Among 8 crystals of space group R3c, which one has a mean nearest-neighbour distance close to 2.50 Å? We accept anything within 0.02 Å. Each run is an LAK calculation in VASP. The mean atomic mass is available for all candidates. Here are the values:

\begin{tabular}{lr}
\hline
candidate & mean atomic mass (u) \\
\hline
LiNbO3 & 29.6 \\
CsPbF3 & 79.4 \\
CsSnF3 & 61.7 \\
ZnSiO3 & 28.3 \\
LiTaO3 & 47.2 \\
CsGeF3 & 52.5 \\
Zr3CN & 59.9 \\
AlBiO3 & 56.8 \\
\hline
\end{tabular}

For crystals of space group R3c, a higher mean atomic mass mostly goes with a larger mean nearest-neighbour distance. That is what earlier results show. So it guides which candidate we pick.

The first candidate is CsSnF3. Its mean nearest-neighbour distance comes out at 2.29 Å.

The value is below the target. Next comes a crystal with a higher mean atomic mass: CsPbF3, at 79.4 u. Its result is 2.50 Å.

That result falls inside the tolerance. The search ends here with this crystal, after two runs.